At which strain along [111] under uniaxial stress does the mean nearest-neighbour distance of FeSi (P2_13) come to 2.2390 Å, within 0.0010 Å? Calculations with PBEsol in VASP 6.6.1 answer the question. The data set contains runs at -4.5, -3, -1.5 and 0 % only.

We start at 0 % and obtain 2.2604 Å. The value so far is too high. Since stretching a crystal usually moves its atoms apart, the search moves to −3 %, which gives 2.2521 Å.

The last step goes the right way but not far enough, so the next run moves on to −4.5 %. It gives 2.2392 Å. This lies within the tolerance, so the search stops.